### Determination of the strain along [111] under uniaxial stress at which CuS2 (Pa-3) attains a specified mean nearest-neighbour distance

Calculations with PET-OMat-S, carried out in UPET, were used to determine the strain along [111] under uniaxial stress at which the mean nearest-neighbour distance of CuS2 (Pa-3) equals 2.167 Å within 0.001 Å. The search is restricted to the computed settings, namely -3, -2, -1 and 0 %.

Starting at 0 %, the value obtained is 2.173 Å.

As stretching a crystal usually moves its atoms apart, and the value obtained so far was too high, the search continued with -2 %. The result was 2.167 Å. This value lies within the tolerance of the target, and the search stops after two runs.